At what biaxial strain in the (001) plane does the strain normal to the plane of NiGe2 (Cmce) reach 0.76 %, within 0.10 %? Calculations with PBEsol in GPAW 26.7.0 answer this question. The available runs are limited to -2, -1, +1 and +2 %.

The first run, at +2 %, gives −1.25 %.
At this stage the value is too low. Because a crystal that is stretched in a plane usually gets thinner across it, the search moves to +1 %. The result is −0.64 %.
A straight line through the last two runs reaches the target at about −1.3 %. The nearest available setting is −1 %, and it gives 0.73 %.
The tolerance is satisfied. The search therefore ends.